Finding the biaxial strain in the (0001) plane that gives Zr2HfNb2O10 (R-3m) a target strain normal to the plane

This search asks at which biaxial strain in the (0001) plane the strain normal to the plane of Zr2HfNb2O10 (R-3m) reaches -1.6 %, within 0.2 %. SevenNet-0 calculations in SevenNet 0.13.0 answer it. A run is possible at -2, -1, +1 and +2 %, and at no setting in between or beyond.

A first run at +2 % returns -2.3 %. So far the result is too low. Because a crystal that is stretched in a plane usually gets thinner across it, the next run uses +1 % and obtains -1.2 %. Between +1 % and +2 % the result passes the target of -1.6 %, but both values stay outside the tolerance and no further setting is available. The best result is -1.2 %, at +1 %. A straight line through the two results reaches the target at about +1.4 %.